Finding the strain along [110] under uniaxial stress that gives Si7C (P-4m2) a target uniaxial stress

Which strain along [110] under uniaxial stress brings the uniaxial stress of Si7C (P-4m2) to 1.95 GPa, give or take 0.40 GPa? The answer comes from PBEsol calculations in VASP. The data set covers -3, -1.5, +1.5 and +3 % and no intermediate settings.

Starting at −3 % gives a value of −3.82 GPa. The value so far is too low. Since more stretching needs more tensile stress, the next run uses +1.5 %, which gives 2.08 GPa. Since this lies within the tolerance of the target, no further runs are needed. By interpolation, the setting for exactly 1.95 GPa is about +1.40 %.